One candidate at a time, PBEsol calculations in the unnamed code give the elastic constant C44 of 13 crystals that contain silver, until one reaches 83.68 GPa within 3.00 GPa.

Earlier calculations give the volume per atom of each candidate:

| candidate | structure | volume per atom (Å³) |
|---|---|---|
| CdAg2SiSe4 | I-42m | 25.0 |
| Al3Co2Ag | P4/mmm | 12.8 |
| ZrTiAg | P4/nmm | 18.5 |
| Al3Ag | I4/mmm | 16.4 |
| AlAgHg2Te4 | I-42m | 32.1 |
| Ni2AgSn | Heusler | 14.1 |
| Rb2AgPdF6 | I4/mmm | 16.2 |
| In2Ni3Ag | P-6m2 | 16.3 |
| Al2NiAg | Heusler | 13.7 |
| GaCuAg | P3m1 | 14.7 |
| LiCdAgSiS4 | I-4 | 20.8 |
| NiAg3 | P-6m2 | 15.1 |
| LiAg7 | Fm-3m | 16.4 |

Earlier results for crystals that contain silver show that those with a larger volume per atom mostly have a lower elastic constant C44. This guides the choice among the candidates.

For In2Ni3Ag, calculated first, the result is 40.00 GPa.

The last value is too low. A smaller volume per atom points to Al3Co2Ag, at 12.8 Å³, which gives 86.46 GPa.

The result for Al3Co2Ag, 86.46 GPa, meets the target of 83.68 GPa after two runs.